Which biaxial strain in the (001) plane gives Cu2GePbS4 (I-4) the volume per atom we want?

Using PBEsol in the unnamed code, I look for the biaxial strain in the (001) plane at which the volume per atom of Cu2GePbS4 (I-4) equals 21.331 Å³, within 0.030 Å³. Runs are available at -2.4, -1.2, 0, +1.2 and +2.4 % and at no other setting.

I start at 0 % and get 21.196 Å³. With the value too low, I look at what we know: stretching a crystal usually gives it more volume. This points me to +2.4 %, and that run gives 21.449 Å³. I fit a straight line to the last two runs and read off about +1.3 %. The run at +1.2 %, the nearest available setting, gives 21.336 Å³. This is within the tolerance of the target, so I stop here after three runs.